For Ba3Mo2O7 (I4/mmm), we look for the biaxial strain in the (110) plane that gives a mean nearest-neighbour distance of 2.152 Å within 0.002 Å. Each run is a calculation with vdW-DF-cx in SIESTA. Calculations can be carried out only at the following settings: -3, -2, -1 and 0 %.

The run at 0 % serves as a starting point and gives 2.199 Å. It is known that stretching a crystal usually moves its atoms apart. With the present value too high, the search therefore continues with -1 %, and the result is 2.183 Å.

The last two runs suggest, by a linear estimate, a setting of about -2.9 %. The closest one available is -3 %, and it yields 2.151 Å. The result falls within the tolerance, and the search stops after three runs.

The runs described in this section are listed below in chronological order.

```
strain (%)  mean nearest-neighbour distance (Å)
0                                         2.199
-1                                        2.183
-3                                        2.151
```